Finding the pressure that gives Sc3GaN4 (Pmm2) the wanted lattice parameter c

Goal: find the pressure at which Sc3GaN4 (Pmm2) has a lattice parameter c of 6.2517 Å, give or take 0.0040 Å. Method: SevenNet-l3i5 in SevenNet 0.13.0. The settings we could run are 0, 2, 4 and 8 GPa. Nothing in between was computed.

Run 1 at 2 GPa comes out at 6.3191 Å.

Pressure usually shortens the lattice parameters. Given that the value is too high, 4 GPa is the sensible next setting, and it gives 6.2960 Å.

A straight line through the last two runs reaches the target at about 7.8 GPa. The nearest available setting is 8 GPa, which gives 6.2541 Å.

Close enough to the target of 6.2517 Å. Done after three runs.